Finding the biaxial strain in the (0001) plane that gives SiPbC2 (R3m) the band gap we want

We want the biaxial strain in the (0001) plane at which the band gap of SiPbC2 (R3m) reaches 0.343 eV, within 0.020 eV, and we find it with PBE calculations in GPAW 26.7.0. The runs are limited to -3, -2, -1 and 0 %, and nothing in between.

We begin with 0 %, which gives 0.563 eV. Starting at an end of the range, we get a value that is too high. That leaves one direction to search in. −2 % comes next and gives 0.342 eV. This one lands close enough to 0.343 eV, inside the tolerance, and the search ends. An interpolation between the runs gives about −1.99 % for exactly 0.343 eV.